Calculations with MACE-MPA-0, performed in MACE, are used to determine the biaxial strain in the (0001) plane at which GaInAsP (R3m) attains a density of 4.62 g/cm³, within 0.01 g/cm³. The admissible settings for a run are limited to 0, +1.2, +2.4 and +3.6 %.

At +3.6 %, the first run yields 4.54 g/cm³.

At this stage the result was too low. It is known that stretching a crystal usually lowers its density. Accordingly, the search moved to +2.4 %, where the calculated value was 4.62 g/cm³.

This result lies within the tolerance, and the search ended.